Which of 11 crystals that contain aluminium has a band gap of 0.59 eV, within 0.10 eV? The band gap is computed one candidate at a time with PBE+rVV10L in VASP 6.6.1. Each candidate's mean nearest-neighbour distance, from earlier calculations:

```
candidate    structure  mean nearest-neighbour distance (Å)
AlBAsN             R3m                                 1.80
ScAlGa2N4        P-42m                                 1.95
TaAl            P4/mmm                                 2.83
NbAl3           I4/mmm                                 2.72
AlBN2            P-6m2                                 1.66
AlBP2            P-4m2                                 2.12
AlCu              R-3m                                 2.61
Sc4AlInN6         Cmmm                                 2.18
Al3CoNi2        P4/mmm                                 2.48
AlP        zinc blende                                 2.38
Ti2AlPt           P3m1                                 2.71
```

Among crystals that contain aluminium, those with a larger mean nearest-neighbour distance have mostly had a smaller band gap in earlier results. That guides which candidate to try.

First candidate NbAl3, result 0.00 eV.

Fell short. Next, Al3CoNi2, whose mean nearest-neighbour distance is smaller at 2.48 Å, gives 0.00 eV.

As the value fell short of the target, Sc4AlInN6, whose mean nearest-neighbour distance is smaller at 2.18 Å, was calculated next and gave 0.43 eV.

Joining the last two results by a straight line, the target falls at a mean nearest-neighbour distance of about 2.07 Å. Next is AlBP2, at 2.12 Å: 0.63 eV.

So this one matches 0.59 eV, and the search ends here.